## Screening crystals that contain tantalum for a given density of states near the Fermi level

Which of 11 crystals that contain tantalum has a density of states near the Fermi level of 0.34 states/eV per atom, within 0.04 states/eV per atom? The density of states near the Fermi level is calculated with PBE in FLEUR MaX-R8.1, one candidate at a time.

The table gives the mean atomic mass of every candidate, already known before the search.

```
candidate         mean atomic mass (u)
TaInO2 (P-6m2)                      82
Ta3Nb (Cmmm)                       159
TiTaSi2 (P-6m2)                     71
HfTi2TaN4 (P2/m)                    64
TaB2 (P6/mmm)                       68
Hf2TaVSi4 (Pmmm)                    88
ZrTaSiGe (Pmmm)                     93
TaW2 (I4/mmm)                      183
TaW2Si6 (C2/m)                      80
TaNbV (Imma)                       108
Ta6AlSi (Pm-3)                     143
```

Past results for crystals that contain tantalum: where the mean atomic mass is higher, the density of states near the Fermi level is mostly higher too. Choosing candidates on that basis.

The first crystal calculated is ZrTaSiGe, giving 0.45 states/eV per atom. The value is too high, so the next pick has a lower mean atomic mass. TaInO2, with 82 u, gives 0.35 states/eV per atom. This crystal meets the target of 0.34 states/eV per atom. Search ended after two runs.